For YSc4N5 (Immm), a formation energy of -1.368 eV/atom is wanted, with a tolerance of 0.040 eV/atom. The share of Sc replaced by Al is changed from run to run, and the formation energy is calculated each time with PBE in VASP. Calculations can be run only at the following settings: 0, 25, 50, 75 and 100 %.

To begin with, a calculation is made at 0 %. It gives -1.839 eV/atom. The search was started at an extreme setting, and the result came out too low. Only one direction is left open. With 25 %, the next run yields -1.621 eV/atom.

A straight line through the last two runs reaches the target at about 54 %. The nearest setting available is 50 %, where -1.369 eV/atom is obtained. The value of -1.369 eV/atom found at 50 % lies within the tolerance, so the search is finished after three runs.